# Which of the films with (010) faces has the wanted ionisation energy

The question is which of 9 films with (010) faces has an ionisation energy of 5.2 eV, within 0.1 eV. The ionisation energy is calculated with PBEsol in Quantum ESPRESSO 7.5, one candidate at a time. Earlier calculations already give the band gap of every candidate. They are listed below.

\begin{tabular}{lrrr}
\hline
candidate & crystal structure & film & band gap (eV) \\
\hline
AlIn5As6(010) & Cm & 12.8 Å & 0.727 \\
Ga3InP4(010) & Cm & 9.8 Å & 0.914 \\
NbGaO4(010) & Cmmm & 10.0 Å & 1.682 \\
AlGa2InP4(010) & Cm & 9.8 Å & 1.506 \\
MgZn2Se3(010) & Imm2 & 12.2 Å & 1.960 \\
Pb5SeS4(010) & Immm & 8.9 Å & 0.804 \\
CaZnF4(010) & Cmmm & 14.1 Å & 4.329 \\
CaMgC2N4(010) & C2/m & 6.9 Å & 3.304 \\
Na2MnCl4(010) & Pbam & 17.6 Å & 1.863 \\
\hline
\end{tabular}

For films with (010) faces, earlier results show a higher ionisation energy mostly in those with a larger band gap. The search follows this.

The first candidate is CaZnF4(010), with an ionisation energy of 7.9 eV. Since the value is too high, the next choice is AlGa2InP4(010), whose band gap is smaller at 1.506 eV. The result is 5.5 eV. The last two results give a linear estimate of about 1.153 eV for the band gap. Among the remaining candidates, Ga3InP4(010) is nearest at 0.914 eV. It gives 5.3 eV. Ga3InP4(010) meets the target with 5.3 eV, after three runs.